**Which of the crystals of space group R3 comes closest to the target elastic constant C11**

We have been working through 9 crystals of space group R3 to find one with an elastic constant C11 of 283.3 GPa, within 9.0 GPa, by calculating the elastic constant C11 of each candidate in turn with MACE-MPA-0+D3(BJ) in MACE. The table below lists the mean nearest-neighbour distance of the candidates, taken from calculations carried out earlier.

| candidate | mean nearest-neighbour distance (Å) |
|---|---|
| NaLiTaNbS6 | 2.37 |
| Li2SnTeO6 | 1.96 |
| Hf3Si3N8 | 1.79 |
| LiTaNbAgO6 | 1.99 |
| SnSb2O6 | 2.05 |
| Li2TaAsO6 | 1.91 |
| Li2TaSbO6 | 1.99 |
| Li2TaPO6 | 1.81 |
| ScAlBi2O6 | 2.03 |

Among crystals of space group R3, a larger mean nearest-neighbour distance has generally gone together with a lower elastic constant C11 in earlier results, so the search was steered accordingly.

Our starting point was NaLiTaNbS6, for which the calculation gave 65.2 GPa.

As that fell short of the target, Li2TaAsO6 followed, a crystal with a smaller mean nearest-neighbour distance (1.91 Å), and it gave 243.4 GPa.

A straight line through the last two results puts the target at a mean nearest-neighbour distance of about 1.81 Å. Of the remaining candidates, Li2TaPO6 comes nearest with 1.81 Å, and it gave 279.4 GPa.

That matches the target of 283.3 GPa, and the search was complete.